We have 11 crystals that contain gallium. We want one with a minimum direct gap of 2.054 eV, give or take 0.070 eV. Each candidate is calculated separately with PBE0@PBE in GPAW. The structures used here were not relaxed with the same method. They were relaxed beforehand with PBE. The mean atomic mass does not need to be calculated. The table below gives it for every candidate.

```
candidate   structure  mean atomic mass (u)
Ga2Cd3SnO8         Cm                 51.67
GaAlP2         Pmc2_1                 39.66
GaInN2           P3m1                 53.14
GaInS3           C2/m                 56.14
AlGaWO6       P-42_1m                 41.84
Ga3InO6            Cm                 42.00
GaIn2P3        Cmc2_1                 65.38
Ga2B3As2N3         Cm                 36.37
AlGaB2N4         P3m1                 21.79
Al4GaSb5           Cm                 78.65
AlGa3AsP3        Amm2                 50.50
```

Earlier work on crystals that contain gallium gives us a hint. If the mean atomic mass is higher, the minimum direct gap is mostly smaller. We follow this hint when choosing. First we calculate GaAlP2. The result is 3.013 eV. This result is too high. So we pick a crystal with a higher mean atomic mass. We choose Ga2Cd3SnO8, whose mean atomic mass is 51.67 u. It gives 2.549 eV. A linear estimate from the last two results places the target near a mean atomic mass of 64.48 u. The closest remaining candidate is GaIn2P3, at 65.38 u, giving 2.230 eV. By a straight line through the last two points, the target lies near 72.94 u in mean atomic mass. Al4GaSb5 (78.65 u) is nearest and gives 2.097 eV. This crystal fits. The search is over.